This search looks for the biaxial strain in the (001) plane at which the volume per atom of Al8Cu3Pt (C222) equals 14.78 Å³, with a tolerance of 0.02 Å³. The calculations are done with PBEsol in VASP. Calculations are available only at -1.5, -0.75, 0, +0.75 and +1.5 %.

Run one is made at -1.5 % and gives 14.63 Å³.

The current result is too low, and stretching a crystal usually gives it more volume. This points to -0.75 % as the next setting. The run there gives 14.77 Å³.

The search ends here, after two runs. The result is within the tolerance.